Which of 13 crystals of space group Imm2 that contain arsenic has a band gap of 0.96 eV, within 0.05 eV? Candidates are calculated one at a time with PBEsol+D3(BJ) in GPAW 26.7.0. The crystal structures had been relaxed with PBEsol before these calculations. Each candidate is listed below with its known mean atomic mass.

```
candidate    mean atomic mass (u)
B3SbAsP                      43.3
Al2GaSb2As                   73.7
Ga2InAsP2                    65.2
In3SbAsP                     95.4
AlGa2SbAs2                   73.0
Ga2SbAsP2                    66.3
B3Sb2As                      58.5
Al3SbAsP                     51.4
Al2GaAsP2                    43.4
AlGa2AsP2                    50.5
AlGa2In2As5                  77.1
AlGaInAs3                    72.7
AlGa2As3                     65.2
```

The choice was guided by earlier results for crystals of space group Imm2 that contain arsenic, in which a higher mean atomic mass mostly comes with a smaller band gap.

Al2GaAsP2 is calculated first. Its band gap is 1.32 eV. Too high a value calls for a higher mean atomic mass. The next candidate, B3Sb2As with 58.5 u, gives 0.62 eV. A straight line through the last two results puts the target at a mean atomic mass of about 51.2 u. Of the crystals left, Al3SbAsP comes nearest, at 51.4 u, and gives 1.01 eV. The result matches the target of 0.96 eV, so this is the crystal sought. The search took three runs.